For Re (hcp), we seek the pressure giving a volume per atom of 14.354 Å³, with a tolerance of 0.030 Å³, from EAM calculations carried out in LAMMPS 22 Jul 2025. Calculations are available only at 0, 5, 10 and 15 GPa.

Starting at 0 GPa, we obtain 14.709 Å³. It is known that pressure lowers the volume per atom. As the result was too high, the search moved to 5 GPa and obtained 14.521 Å³. Drawing a straight line through the last two results gives about 9.4 GPa for the target. At 10 GPa, the nearest setting available, the result is 14.343 Å³. With this, the search for 14.354 Å³ is complete after three runs.